Which of 12 films with (11-20) faces has an ionisation energy of 5.446 eV, within 0.090 eV? Calculations with LDA in SIESTA 5.4.2 answer this, one candidate at a time. The crystal structures used here had been relaxed beforehand with PBE.

As a starting point, the following table lists the band gap for each candidate, as known from earlier calculations.

| candidate | crystal structure | film | band gap (eV) |
|---|---|---|---|
| SiGeSn2(11-20) | P3m1 | 8.6 Å, H-capped | 0.89 |
| MgCdTe2(11-20) | P3m1 | 4.6 Å | 2.69 |
| Ga2In3AsP4(11-20) | R3m | 8.2 Å | 1.29 |
| CaCN2(11-20) | R-3m | 9.3 Å | 3.01 |
| MgAl2N2(11-20) | R-3m | 9.1 Å | 0.82 |
| CaGaGeH(11-20) | P3m1 | 8.3 Å | 0.61 |
| In4AsP2N(11-20) | R3m | 8.2 Å | 0.74 |
| AlGaSbP(11-20) | R3m | 8.3 Å | 0.94 |
| AlGaInSb3(11-20) | P3m1 | 9.0 Å | 0.77 |
| ZnGeO3(11-20) | R-3 | 7.6 Å | 1.66 |
| Sr3Ge2PbCl12(11-20) | – | 8 Å, Ge at the surface | 3.02 |
| Zn2Hg3Te3Se2(11-20) | R3m | 6.7 Å | 1.23 |

Previous calculations on films with (11-20) faces indicate that the ionisation energy is mostly higher where the band gap is larger. This relation, limited to films with (11-20) faces, is used to choose the next candidate.

We begin with Sr3Ge2PbCl12(11-20), for which the calculation gives 6.442 eV. As the last result is too high, we move to ZnGeO3(11-20), whose band gap is smaller at 1.66 eV, and obtain 7.498 eV. With ZnGeO3(11-20) the result moves away from the target rather than towards it. The band gap is thus not all that matters, though it still guides the further search. Being too high, this points towards a smaller band gap. The candidate CaGaGeH(11-20), with a band gap of 0.61 eV, gives 4.240 eV. A straight line through the last two results puts the target at a band gap of about 1.00 eV. Of the candidates left, AlGaSbP(11-20) comes nearest, with 0.94 eV, and it gives 5.068 eV. Joining the last two results by a straight line suggests a band gap of about 1.09 eV for the target. Among the crystals not yet calculated, Zn2Hg3Te3Se2(11-20), with 1.23 eV, lies nearest, and its result is 5.405 eV. This meets the target 5.446 eV within the tolerance, and the search among the crystals concludes after five runs.